The aim is to find the share of Sn replaced by Ge at which Si3Sn (P3m1) has a density of 3.31 g/cm³, to within 0.02 g/cm³. I use r2SCAN in the unnamed plane-wave code. I can run calculations only at the following settings: 0, 33.3, 66.7 and 100 %.

Starting at 33.3 %, I get 3.46 g/cm³. That is too high, and one run does not show which way to go, so I try 0 %. It gives 3.59 g/cm³. From a straight line through the last two points, the target lies at roughly 72 %. I use 66.7 % and get 3.31 g/cm³. This result lies within the tolerance of the target, and I stop after three runs.